**The mean nearest-neighbour distance of Pb6Te2SeS3 (P2/m) as a function of biaxial strain in the (001) plane: work so far**

For Pb6Te2SeS3 (P2/m), the task is to tune the biaxial strain in the (001) plane until the mean nearest-neighbour distance is 3.0816 Å, within 0.0010 Å. Each setting is calculated with PET-OMat-S in UPET. The calculations can be done at -1.5, 0, +1.5 and +3 % and at no other settings.

A first run at 0 % yields 3.0759 Å.
Our current value was too low. Physics helps here: stretching a crystal usually moves its atoms apart. That fixes the side of the next setting, +1.5 %, and the run there gave 3.0818 Å.
This lies close enough to the target value of 3.0816 Å, so no further runs are needed.
If we interpolate between the runs, the setting for exactly 3.0816 Å comes out near +1.45 %.